The task is to find the pressure at which TaAlGe2O6 (Fm-3m) has a density of 6.92 g/cm³, to within 0.01 g/cm³. I use LDA in VASP 6.6.1 for the runs. The workflow only runs at a fixed set of settings, so I can choose among 0, 2, 4 and 8 GPa and no other values.

I start at 0 GPa, which gives 6.79 g/cm³. The value so far is too low. Since pressure raises the density, I moved to 4 GPa, which gave 6.92 g/cm³. This result is close enough to the target of 6.92 g/cm³, and I end the search after two runs.